**The pressure at which MgIn2GeO6 (P-6m2) reaches a chosen lattice parameter c**

At which pressure does MgIn2GeO6 (P-6m2) have a lattice parameter c of 11.254 Å, within 0.010 Å? To find out, we run PET-OMAD-S+D3(BJ) calculations in UPET at several settings. Here the available settings are 0, 2, 4, 6 and 8 GPa, and results exist for no others.

A first calculation at 0 GPa yields 11.490 Å. As the value we have is too high, we use the fact that pressure usually shortens the lattice parameters to decide where to go next. This points to 2 GPa, for which the calculation gives 11.423 Å.

We are closer but not yet there, so the next run goes further, to 4 GPa, and gives 11.361 Å. A straight line through the last two runs reaches the target at about 7.5 GPa. The nearest available setting is 8 GPa, which gives 11.255 Å. That is close enough to the target, and the search is complete after four runs.